Problem: determine the pressure that gives H4CSN2 (Pnma) an effective electron mass of 1.29 mₑ ± 0.02 mₑ. Method: rVV10, as run in VASP 6.6.1. Runs can be carried out at 0, 2, 4, 6 and 8 GPa, and at no other setting.

We begin at 0 GPa, which yields 1.52 mₑ.

An extreme setting was used first, and the value it produced is above the target. Because no setting lies further out, the search proceeds inward to 2 GPa, which gives 1.42 mₑ.

From a linear estimate based on the last two runs, the target should be reached at roughly 4.6 GPa. The nearest available setting is 4 GPa, so the next run is made there. It gives 1.30 mₑ.

This meets the target of 1.29 mₑ within the tolerance. The search is complete.